Crystals that contain germanium with a prescribed formation energy

Task: find, among 14 crystals that contain germanium, a crystal whose formation energy is -0.546 eV/atom (tolerance 0.080 eV/atom). Method: PBE, program: VASP, one candidate per run.

Previous calculations provide the volume per atom of all candidates. They are collected in the following table.

| candidate | structure | volume per atom (Å³) |
|---|---|---|
| Si3Ge2Sn2C3 | P3m1 | 17.2 |
| Ti2Pt2SiGe | Pmn2_1 | 15.4 |
| Si2Ge3Sn2C | Fmm2 | 21.8 |
| HfTiGe2O8 | Cmmm | 10.8 |
| GeCO4 | F-43m | 15.2 |
| SiGe5N8 | R-3m | 9.9 |
| SiGe3Sn4 | Pm | 29.4 |
| TaW3Si6Ge2 | C2/m | 14.4 |
| Si3Ge7 | R3m | 22.7 |
| W2SiGeO8 | Cmm2 | 10.2 |
| Ni3Pd3Si2Ge | P-6 | 13.1 |
| Ta4AlGeC2 | P-6m2 | 14.4 |
| Ca2MnSi2Ge | Fddd | 21.5 |
| SmCr4Ge2 | I4/mcm | 16.4 |

For crystals that contain germanium, earlier results indicate that the formation energy is mostly higher where the volume per atom is larger. The choice of candidates follows this trend.

We start with Si3Ge7. The result is 0.018 eV/atom. The value is above the target. The next candidate, SmCr4Ge2, has a smaller volume per atom of 16.4 Å³ and yields -0.082 eV/atom. Since the value exceeds the target, we move to a smaller volume per atom and take Ni3Pd3Si2Ge, whose volume per atom is 13.1 Å³. The result is -0.571 eV/atom. The result is within the tolerance, so this is the crystal that was looked for.